### Tuning the mean nearest-neighbour distance of HfW2MoN4 (P-3m1) by biaxial strain in the (11-20) plane

Goal: find the biaxial strain in the (11-20) plane at which the mean nearest-neighbour distance of HfW2MoN4 (P-3m1) reaches 2.215 Å, within 0.002 Å. Calculated with PET-MAD-S 1.6 in UPET. Settings are limited to -1.2, 0, +1.2 and +2.4 %. Other values cannot be run.

Initial setting +1.2 %. Got 2.206 Å.

So far the value is too low. We know that stretching a crystal usually moves its atoms apart. That points to +2.4 %, which gives 2.215 Å.

This meets the target of 2.215 Å. Done after two runs.